## A survey of crystals that contain gallium for a chosen volume per atom

Out of 11 crystals that contain gallium, we look for a crystal whose volume per atom comes to 43.339 Å³, allowing 0.600 Å³. Its volume per atom is computed candidate by candidate with PBE in VASP. Below, the candidates are listed together with their mean atomic mass, which is already known.

```
candidate	structure	mean atomic mass (u)
Ga3In2As3P2	Imm2	72.55
GaCu	P3m1	66.63
BaLiGaF6	P312	36.44
Ga2In2SbAs3	Cm	89.45
Al5Ga3N8	P-4	28.51
Ga2P3H3O9	P6_3/m	22.32
GaIn2N3	I4/mmm	56.90
Ga2Au2Te3Se	Fmm2	124.39
Ga2In2SiO8	C2/m	40.40
Al3GaAs3P	Amm2	50.80
YGa3N4	P-6m2	44.26
```

Earlier results for crystals that contain gallium show that those with a higher mean atomic mass mostly have a larger volume per atom as well. This trend guides the choice of which candidate to try next.

The search begins with Ga2P3H3O9, which yields 12.313 Å³.

Since the value lies below the target, we turn to a crystal with a higher mean atomic mass, namely Ga2Au2Te3Se with 124.39 u, and obtain 43.448 Å³.

This crystal is therefore the one the search was looking for.